This protocol describes a search through 11 crystals of three elements for a mean nearest-neighbour distance of 2.8217 Å, within 0.0400 Å. The candidates are calculated one by one with GPAW 26.7.0 at the PBE+D3(BJ) level.

The following table gives the known mean atomic mass of the candidates.

| candidate | structure | mean atomic mass (u) |
|---|---|---|
| Hf3TiS8 | P-3m1 | 69.98 |
| Ge2N2O | Imm2 | 37.85 |
| HfTaTe4 | P2/m | 144.97 |
| AgGaS2 | P-6m2 | 60.43 |
| B7SbP8 | P-6m2 | 27.83 |
| Ga5InTe6 | Cm | 102.42 |
| SnPBr | P3m1 | 76.53 |
| In4Au3Sn | P4mm | 146.11 |
| In4Se3S | P-6m2 | 91.03 |
| Hf3TeS5 | R3 | 91.49 |
| Bi4Te3S3 | C2/m | 131.49 |

Among crystals of three elements, a higher mean atomic mass mostly goes with a larger mean nearest-neighbour distance, as earlier results show. We use this to choose which candidate to calculate.

We start with AgGaS2 and obtain a mean nearest-neighbour distance of 2.3678 Å.

We are below the target and go to a higher mean atomic mass: the calculation for Ga5InTe6, with a mean atomic mass of 102.42 u, yields 2.5917 Å.

A straight line through the two latest points gives a mean atomic mass of about 145.55 u. The nearest candidate left is In4Au3Sn (146.11 u), which gives 2.9849 Å.

A straight line through the last two results puts the target at a mean atomic mass of about 127.98 u. Of the remaining candidates, Bi4Te3S3 (131.49 u) comes nearest. It gives 2.8585 Å.

Hence this crystal is the one we set out to find, and the search ends.